Finding the biaxial strain in the (001) plane that gives MgZr2O5 (Cmcm) the wanted minimum direct gap

Goal: find the biaxial strain in the (001) plane at which MgZr2O5 (Cmcm) has a minimum direct gap of 6.543 eV, give or take 0.006 eV. Method: HSE06@PBE in GPAW. Structures: relaxed earlier with PBEsol, then used as they were. Calculations were possible at -1.5, -0.75, 0, +0.75 and +1.5 %, and at no other settings.

The first calculation, at +1.5 %, gives 6.454 eV.

The value from the first run is too low, and that run used the end setting of the range. So the only settings worth trying are on the opposite side. With +0.75 % the result is 6.508 eV.

A straight line through the last two runs reaches the target at about +0.26 %. The nearest available setting is 0 %, which gives 6.543 eV.

Good enough. The search ends here, after three runs in total.